### Search of crystals that contain copper for a set value of volume per atom

Which of 10 crystals that contain copper has a volume per atom of 14.6 Å³, within 0.3 Å³? To answer this, the volume per atom is calculated for one candidate at a time with MACE-MPA-0 in MACE 0.3.16.

The table below gives the known mean atomic mass of each candidate.

| candidate | structure | mean atomic mass (u) |
|---|---|---|
| Cu2SO | P-4m2 | 43.79 |
| CuAg | R-3m | 85.71 |
| GdAl3Cu | I4mm | 60.35 |
| ZnCuO2 | P4/nmm | 40.23 |
| AlCuAg | I4mm | 66.13 |
| Hf4CuAg | C2/m | 147.56 |
| CuBiO2 | P4mm | 76.13 |
| Zn2CuO3 | Cm | 40.38 |
| Ni5Cu | Cm | 59.50 |
| LaCu2 | P6/mmm | 88.67 |

Earlier results for crystals that contain copper show that those with a higher mean atomic mass mostly have a larger volume per atom. This trend, which holds for crystals that contain copper, guides the choice of candidates.

1. The first calculation, for Ni5Cu, yields 11.1 Å³.
2. The value is too low. A crystal with a higher mean atomic mass is taken next, LaCu2 (88.67 u), and gives 21.1 Å³.
3. A straight line through the last two results puts the target at a mean atomic mass of about 69.71 u. Of the candidates left, AlCuAg comes closest (66.13 u), and it gives 14.7 Å³.

The search therefore ends here, after three runs, with this crystal as the answer.